**Selection from crystals that contain copper by mean nearest-neighbour distance**

Candidates: 12 crystals that contain copper. Target: a mean nearest-neighbour distance of 2.5842 Å, within 0.0300 Å. Method LDA, code CP2K, one candidate per run. Known values of mean atomic mass for the candidates:

| candidate | mean atomic mass (u) |
|---|---|
| CuSbF4 (Cmmm) | 43.5 |
| ZrCdCu2Te4 (Aem2) | 105.1 |
| Cu3N (ReO3 type) | 51.2 |
| InCu3O2 (Cmce) | 56.2 |
| GaCuTeS (Cc) | 73.2 |
| Mg2CuGeO4 (Cm) | 31.1 |
| Al3Ni2Cu3 (C2/m) | 48.6 |
| CuSbI2Cl2 (P3m1) | 85.0 |
| CuO (wurtzite) | 39.8 |
| AlNiCu (P3m1) | 49.7 |
| Cu3SbS4 (I-42m) | 55.1 |
| CuTe (rock salt) | 95.6 |

The choice follows a trend seen in earlier results for crystals that contain copper: where the mean atomic mass is higher, the mean nearest-neighbour distance is mostly larger. The first candidate is Mg2CuGeO4, with a calculated mean nearest-neighbour distance of 1.9953 Å. To bring the value up, GaCuTeS is taken next, with a higher mean atomic mass of 73.2 u. It gives 2.3364 Å. Linear estimate: mean atomic mass about 103.8 u. Nearest remaining candidate: ZrCdCu2Te4, at 105.1 u. Result: 2.5825 Å. This crystal meets the criterion, so no further candidates are checked.